We looked for the biaxial strain in the (001) plane at which the in-plane stress of ZrHf2S6 (C2/m) comes to 4.20 GPa, give or take 0.50 GPa. All runs were done with PBE+D3(BJ) in VASP. Runs exist for -3, -1.5, +1.5 and +3 % and for no other settings.

A first calculation at −1.5 % comes out at −2.66 GPa. So far the result is too low. We know that more stretching needs more tensile stress, so the search moves to +3 %. That run gives 4.49 GPa. That is within the tolerance, so the search stops here.